**Screening crystals that contain oxygen for a target minimum direct gap**

The question is which of 9 crystals that contain oxygen reaches a minimum direct gap of 1.283 eV within 0.200 eV. Calculations with PBE+D3(BJ) in VASP 6.6.1 address one candidate at a time. Geometry relaxation was done separately, with PBE. For each candidate the mean atomic mass is known in advance:

<table>
<tr><th>candidate</th><th>structure</th><th>mean atomic mass (u)</th></tr>
<tr><td>AlNO4</td><td>P3_221</td><td>17.50</td></tr>
<tr><td>AlPO4</td><td>P3_221</td><td>20.33</td></tr>
<tr><td>InGaZnO4</td><td>R3m</td><td>44.85</td></tr>
<tr><td>SiGeO4</td><td>P-42_1m</td><td>27.45</td></tr>
<tr><td>RbPH2O4</td><td>Fdd2</td><td>22.81</td></tr>
<tr><td>AlBiO4</td><td>P3_221</td><td>49.99</td></tr>
<tr><td>AlSbO4</td><td>P3_221</td><td>35.46</td></tr>
<tr><td>AlGaO3</td><td>R-3c</td><td>28.94</td></tr>
<tr><td>AlAsO4</td><td>P3_221</td><td>27.65</td></tr>
</table>

Among crystals that contain oxygen, a higher mean atomic mass mostly goes with a smaller minimum direct gap, according to earlier results. The search uses this.

The first candidate is SiGeO4, with a minimum direct gap of 2.791 eV. A candidate with a higher mean atomic mass should bring the value down. The next one is AlSbO4, whose mean atomic mass is 35.46 u, and it gives 2.686 eV. Too high. Next is InGaZnO4, with the higher mean atomic mass of 44.85 u, giving 1.096 eV. This is the crystal that was sought. The search ends.